Using PBE in GPAW, we look for the biaxial strain in the (111) plane at which the mean nearest-neighbour distance of HgSe (zinc blende) equals 2.6891 Å to within 0.0020 Å. Keep in mind that calculations are available only at -2.4, -1.2, 0, +1.2 and +2.4 %, so the answer has to be one of these settings.

Starting at 0 %, we find 2.7138 Å. So far the result is too high. Recall that stretching a crystal usually moves its atoms apart. Following that, we try −1.2 % next and obtain 2.7007 Å.

Fitting a straight line to the last two results suggests −2.3 %. Rounding to the nearest available setting, we run −2.4 % and get 2.6902 Å. The target is met within the tolerance, and the search is complete.